Progress on finding the pressure that gives Li2AsCl (P-6m2) the wanted density

Using PET-OMAD-S in UPET 0.3.1, we searched for the pressure that brings the density of Li2AsCl (P-6m2) to 3.240 g/cm³, with a tolerance of 0.030 g/cm³. The set of settings we were able to run comprises 0, 2, 4, 6 and 8 GPa and nothing else.

Our starting point was 4 GPa, where the calculation gave 3.166 g/cm³.

Since pressure raises the density, and the value found so far was too low, the search shifted to 6 GPa, where the result was 3.297 g/cm³.

With the neighbouring settings 4 GPa and 6 GPa bracketing the target of 3.240 g/cm³ but neither result within the tolerance, the search concluded without success. Of the two, 6 GPa came nearest, at 3.297 g/cm³. Linear interpolation between them gives an estimate of about 5.1 GPa.